# Tuning the band gap of Ga3AlN4 (Amm2) through the strain along [010] under uniaxial stress

At which strain along [010] under uniaxial stress does the band gap of Ga3AlN4 (Amm2) reach 3.577 eV, to within 0.007 eV? Calculations with HSE06@PBE in GPAW answer the question. These calculations start from structures that had already been relaxed with PBEsol. The available runs cover -1, 0, +1 and +2 % and nothing in between.

A first run at 0 % returns 3.538 eV.

That is too low, and a single run does not show which way to go, so a second run follows at +2 %. It gives 3.433 eV.

A linear estimate based on the last two runs lands at about -0.7 %, so the next run uses -1 %, the nearest available setting. It gives 3.574 eV.

With the target reached within the tolerance, no further runs are needed. In total the search took three runs.